A crystal with a chosen minimum direct gap among crystals of four elements

Which of 10 crystals of four elements has a minimum direct gap of 5.181 eV, within 0.060 eV? We calculate the minimum direct gap for one candidate at a time, using PBEsol+D3(BJ) in GPAW 26.7.0. The structures used here come from an earlier relaxation with r2SCAN.

Below is the known mean atomic mass for each candidate.

| candidate | structure | mean atomic mass (u) |
|---|---|---|
| Al2Ga4As3P3 | P1 | 54 |
| Mg2Zn4Te3S3 | Cm | 66 |
| Al2Ga2InAs5 | Cm | 68 |
| Cd4Te2SeS | P-42m | 102 |
| InSnPS6 | R3 | 51 |
| Ga6SbAsP4 | C222 | 62 |
| Mg2GePbO4 | Cm | 49 |
| CaMgSi2O6 | C2/c | 22 |
| Cd5HgSeS5 | P31m | 83 |
| NaCdBO3 | C2/c | 32 |

I used a trend from earlier results for crystals of four elements. In these, a higher mean atomic mass mostly comes with a smaller minimum direct gap.

The search begins with Ga6SbAsP4. Its minimum direct gap is 0.757 eV. That value is too low. We move to a lower mean atomic mass and take CaMgSi2O6, whose mean atomic mass is 22 u. The result is 5.149 eV. This is within the tolerance of the target. So this is the crystal we were looking for.